Calculations with EAM in LAMMPS were used to find the strain along [001] under uniaxial stress at which WMo3 (P2/m) attains a volume per atom of 15.85 Å³, within 0.01 Å³. Only the values -0.75, 0, +0.75 and +1.5 % can be sampled in the calculations.

The calculation at −0.75 %, the first of the series, gave 15.70 Å³.

Because stretching a crystal usually gives it more volume, a value that is too low indicates on which side the next setting should lie. Accordingly, 0 % was tried, with a result of 15.75 Å³.

A straight line through the last two runs reaches the target at about +1.50 %. The nearest available setting, +1.5 %, gave 15.85 Å³.

This result is within the tolerance, so the search was concluded.